Finding the biaxial strain in the (0001) plane that gives AlInAsP (R3m) a target minimum direct gap

We look for the biaxial strain in the (0001) plane that brings the minimum direct gap of AlInAsP (R3m) to 0.753 eV, allowing a deviation of 0.005 eV. Each run uses PBEsol in the unnamed code. The available settings are 0, +1, +2 and +3 %, and no other values can be run.

We start at +2 %. The result is 0.706 eV. The value lies below the target, but from one run we cannot tell which way to move. A run at +1 % gives 0.738 eV.

The last step went the right way but not far enough, so the next run is at 0 %, further on. It gives 0.755 eV. This meets the target of 0.753 eV within the tolerance, and the search ends. An interpolation between the runs places exactly 0.753 eV at about +0.12 %.